Goal: find the pressure that brings the density of MgB2 (P6/mmm) to 2.80 g/cm³, give or take 0.01 g/cm³. Method: PBE, code: VASP 6.6.1. Only 0, 3, 6 and 9 GPa are available as settings for a run.

The first run, at 0 GPa, gives 2.65 g/cm³. The current result is too low. It helps to recall that pressure raises the density. Following that, we moved to 6 GPa, with a result of 2.75 g/cm³. From the last two runs, a straight line predicts the target at roughly 9.0 GPa. The nearest setting on offer is 9 GPa. It yields 2.80 g/cm³. That is within the tolerance, so the search ends here.